Among 11 sheets that contain hafnium, one is sought whose effective electron mass equals 0.316 mₑ, to within 0.010 mₑ. Candidates are calculated one after another with rev-vdW-DF2, using VASP 6.6.1. The band gaps of the candidates are known from previous calculations and are given below.

\begin{tabular}{lrr}
\hline
candidate & form & band gap (eV) \\
\hline
HfPt3Te4Se4 & single layer & 0.322 \\
HfSe2 & single layer & 0.546 \\
HfPtSe2S2 & single layer & 0.515 \\
HfS2 & 3 layers & 1.097 \\
ZrHfSn2S8 & 2 layers & 1.186 \\
Hf3Se5S & 2 layers & 0.540 \\
HfSn2SeS5 & single layer & 0.651 \\
Hf2Se3S & 2 layers & 0.476 \\
Hf2SnS6 & single layer & 1.040 \\
HfSeS & 3 layers & 0.478 \\
HfSnO3 & 2 layers & 2.600 \\
\hline
\end{tabular}

For sheets that contain hafnium, the band gap and the effective electron mass have been found to rise together in most cases, which informs the selection of the next candidate. For HfSnO3, the first candidate, the effective electron mass is found to be 0.990 mₑ. Since the value exceeds the target, the search turns to a crystal with a smaller band gap, namely HfSe2 (0.546 eV). The result is 0.322 mₑ. This crystal thus satisfies the condition of the search, which ends here.